The strain normal to the plane of AlInO3 (R32) was calculated with Quantum ESPRESSO at the PBEsol level for several values of the biaxial strain in the (10-10) plane, until a value of -0.9 % was reached within 0.2 %. Only the settings -2, -1, +1 and +2 % could be sampled in the calculations.

A value of 0.9 % resulted from the initial run at -1 %.
The value obtained so far was too high. Since a crystal that is stretched in a plane usually gets thinner across it, the search moved to +1 %, which gave -0.8 %.
Agreement within the tolerance was thereby reached after two runs, and the search was ended.